I looked for the pressure at which TiO2 (anatase) has a width of the top valence band of 0.90 eV, allowing 0.02 eV either way, using PBEsol in the unnamed plane-wave code. The calculations can only be carried out at 0, 1.8, 4.2, 9, 18 and 30 GPa, so the answer is limited to these settings.

The starting point was 0 GPa, where the result was 0.84 eV. 4.2 GPa was tried next, because the first run, made at the end of the range of settings, gave a value that was too low and left candidates on one side only. It gave 0.89 eV. With this result the target is met within the tolerance, after two runs.